The aim is to find the biaxial strain in the (001) plane at which Al3Sb2As (Imm2) has a maximum zone-centre phonon frequency without LO shift of 344.0 cm⁻¹, within 0.9 cm⁻¹. The runs use PBE in VASP. The possible settings are -3, -2, -1 and 0 %. Values between them were not calculated.

The first run is made at -1 %. The result is 336.9 cm⁻¹. The value is below the target. The direction is not yet known, so a second run follows at 0 %. The result is 332.4 cm⁻¹. By a linear estimate, the target lies at about -2.6 %. The run is made at -3 %, the nearest possible setting. It yields 345.7 cm⁻¹. The results at -3 % and -1 % lie on either side of the target. So -2 % is tried next. It gives 341.3 cm⁻¹. The search found no setting within the tolerance. The target of 344.0 cm⁻¹ falls between the results for -3 % and -2 %. No setting lies between these two. The best result is that for -3 %, 345.7 cm⁻¹. A linear estimate puts the target at about -2.6 %.